Finding the right biaxial strain in the (001) plane for the strain normal to the plane of SrLi2GeS4 (I-42m)

In this part we want to find the biaxial strain in the (001) plane at which the strain normal to the plane of SrLi2GeS4 (I-42m) reaches 1.8 %, within 0.2 %. To answer this we ran calculations with LDA in VASP 6.6.1. Only the settings -1.6, -0.8, +0.8 and +1.6 % were possible for the runs.

The run at +1.6 % comes out at -1.5 %. Since a crystal that is stretched in a plane usually gets thinner across it and our value was too low, it made sense to try -0.8 % next. That run gave 0.9 %. From a straight line through the last two runs we expect the target at about -1.70 %. The nearest setting is -1.6 %, giving 1.8 %. This meets the target of 1.8 % within the tolerance, which ends the search.

Below is a table of all the runs mentioned above, kept in the order in which they were run.

```
strain (%)  normal strain (%)
1.6                      -1.5
-0.8                      0.9
-1.6                      1.8
```